# Screening crystals of space group P4/mmm for a given value of transverse speed of sound

One candidate at a time, PBEsol calculations in the unnamed code give the transverse speed of sound of 10 crystals of space group P4/mmm, with the aim of reaching 2.21 km/s within 0.09 km/s. For every candidate, the mean atomic mass is known in advance. The values are as follows.

| candidate | mean atomic mass (u) |
|---|---|
| CdPtTeSe | 128.52 |
| Mn4Co3Pd | 62.87 |
| TaAl5CuW | 70.41 |
| Ca3ZnO4 | 31.20 |
| TiNbC2 | 41.20 |
| ZnPt | 130.23 |
| InMo3 | 100.67 |
| NbAl3Ni2 | 48.54 |
| WMo3 | 117.92 |
| Al2CoNi | 42.90 |

Since earlier results for crystals of space group P4/mmm show that those with a higher mean atomic mass mostly have a lower transverse speed of sound, the mean atomic mass of each candidate offered a guide to where its transverse speed of sound would lie. The first result is that of WMo3: 3.26 km/s. This is above the target, and ZnPt is chosen next for its higher mean atomic mass of 130.23 u. It yields 2.19 km/s. This is the crystal sought, since its result meets the target of 2.21 km/s.